### The mean nearest-neighbour distance of Ba3SrZr2O8 (Amm2) as a function of strain along [001] under uniaxial stress, with a search for a target value

The question is which strain along [001] under uniaxial stress brings the mean nearest-neighbour distance of Ba3SrZr2O8 (Amm2) to 2.264 Å within 0.003 Å. I calculate this with rigid-ion Morse in LAMMPS 22 Jul 2025. I can give results for -1.5, 0, +1.5 and +3 % only, since these are the settings at which runs are possible.

The first run, at 0 %, gives 2.249 Å.

So far the result is too low, and stretching a crystal usually moves its atoms apart. I therefore tried +1.5 % next and got 2.266 Å. It meets the target of 2.264 Å within the tolerance, so I made no further runs.